Our aim is a crystal with an elastic constant C33 of 177.79 GPa, within 4.00 GPa, among 12 crystals that contain sulfur. We calculate candidates one after the other with SevenNet-l3i5 in SevenNet. The table shows the volume per atom of every candidate, taken from earlier calculations.

```
candidate   structure  volume per atom (Å³)
Ca2ZrVS6        P-3m1                  23.2
ScTaS2          P-3m1                  16.4
Zr2TeS3          R-3m                  25.8
MgZn4S5           R3m                  20.8
LaCeTa2S2        P4mm                  24.0
GePb2S3         P-3m1                  24.8
Re3MoTe4S4        R3m                  22.4
MgCd2SeS2        P3m1                  26.4
ThSO           P4/nmm                  17.9
Sn4TeS7           R3m                  25.7
AlInS3            R32                  20.2
AlInS3       P6_3/mmc                  21.2
```

The search relies on earlier results for crystals that contain sulfur, in which a larger volume per atom mostly comes with a lower elastic constant C33.

Our first calculation, for LaCeTa2S2, yields an elastic constant C33 of 93.59 GPa.

To bring the value up, we take AlInS3 (R32), a crystal with a smaller volume per atom of 20.2 Å³. The result is 130.14 GPa.

We are below the target and move to a smaller volume per atom: ThSO, at 17.9 Å³, yields 177.70 GPa.

This is the crystal in question, and the search ends after three runs.